# Finding a crystal with a given band gap among crystals that contain lithium

This study searches among 14 crystals that contain lithium for one with a band gap of 2.478 eV, to within 0.100 eV, calculating candidates one by one with optB88-vdW in CP2K. The calculations start from structures that had previously been relaxed with r2SCAN. For all candidates, the mean atomic mass is known in advance, as shown below.

| candidate | mean atomic mass (u) |
|---|---|
| NaLiC2 (Imm2) | 13 |
| Li9Bi2Sb (Immm) | 50 |
| Na5LiC6 (Imm2) | 16 |
| LiPtSi (half-Heusler) | 77 |
| Na3LiNb4O12 (C2) | 32 |
| LiInAuSn (F-43m) | 109 |
| LiHfTiBiO6 (F-43m) | 54 |
| Li2MoGeO6 (R-3) | 28 |
| LiAgAuSn (F-43m) | 108 |
| NaLiNb2O6 (R3) | 31 |
| LiB (P6_3/mmc) | 9 |
| NaLiSe2 (P6_3/mmc) | 47 |
| NaLiO2 (P6_3/mmc) | 15 |
| LiCdAuSn (F-43m) | 109 |

Earlier results for crystals that contain lithium show that those with a higher mean atomic mass mostly have a smaller band gap. This trend guides the choice of the next candidate.

The first calculation, for NaLiC2, yields a band gap of 3.667 eV.

As the result exceeds the target, we turn to a crystal with a higher mean atomic mass, namely NaLiSe2 (47 u), which yields 0.479 eV.

Joining the last two results with a straight line points to a mean atomic mass of about 26 u. Among those still untried, Li2MoGeO6 (28 u) is nearest, and its result is 2.418 eV.

The result falls within the tolerance, so this crystal is the one sought, found after three runs.